### Protocol: the pressure needed for a target density of RbGeIBr2 (P4/mmm)

I want to find the pressure at which RbGeIBr2 (P4/mmm) has a density of 4.446 g/cm³, within 0.050 g/cm³. For this, I run PBE calculations in the unnamed code. I can run the calculations only at the following settings: 0, 2, 4 and 8 GPa.

The first run, at 0 GPa, gives 4.005 g/cm³.

The last run left the value too low. Given that pressure raises the density, the next setting should be 4 GPa. With it I get 4.609 g/cm³.

Drawing a straight line through the last two runs puts the target at roughly 2.9 GPa. I take 2 GPa, the nearest available, and get 4.340 g/cm³.

Result of the search: no setting qualifies. The target of 4.446 g/cm³ sits between the values from 2 GPa and 4 GPa, two neighbouring settings, and both miss the tolerance. The best I have is 2 GPa, at 4.340 g/cm³. A straight line through both results crosses 4.446 g/cm³ at about 2.8 GPa.